## Adjusting the biaxial strain in the (001) plane to set the volume per atom of HfTiSi3Ge (C2)

For HfTiSi3Ge (C2), the aim was to find the biaxial strain in the (001) plane at which the volume per atom came to 16.034 Å³, to within 0.050 Å³. This was done by calculations with PBE, using VASP. Calculations could be performed at -1.2, 0, +1.2 and +2.4 %, and at these settings alone.

The first run, at 0 %, gave 15.711 Å³. The value obtained so far was too low. Since stretching a crystal usually gives it more volume, the next run used +2.4 %, which gave 16.336 Å³. A straight line through the two most recent runs met the target at roughly +1.2 %. Since +1.2 % was the nearest available setting, it was taken next. It gave 16.026 Å³. This result met the target of 16.034 Å³ within the tolerance, which ended the search after three runs.